This section looks for the pressure at which the mean nearest-neighbour distance of MoPbO3 (cubic perovskite) comes to 2.145 Å (to within 0.001 Å). The calculations use PBEsol in VASP 6.6.1. Only the settings 0, 2, 4 and 6 GPa are available for calculation.

The search starts at 0 GPa. The result there is 2.152 Å. So far the result is too high. Given that pressure usually brings the atoms closer together, the setting on the side indicated is 4 GPa, and it yields 2.139 Å.

Drawing a straight line through the last two results, we expect the target at about 2.2 GPa. The nearest setting we can use is 2 GPa. It gives 2.145 Å. Since this is close enough to 2.145 Å, the search ends at this point.